At which biaxial strain in the (001) plane does Al4Ga2AsP5 (Cm) attain a band gap of 1.37 eV (tolerance 0.01 eV)? This is addressed with LDA calculations performed in CP2K. Crystal structures were relaxed beforehand with r2SCAN. Calculations are available only at the following settings: 0, +1, +2 and +3 %.

The first setting, 0 %, yields 1.40 eV.

An extreme setting was tried first. Its result was too high, which leaves only the settings on one side of it. Of these, +1 % is run next and gives 1.37 eV. With this result inside the tolerance, the search concludes after two runs.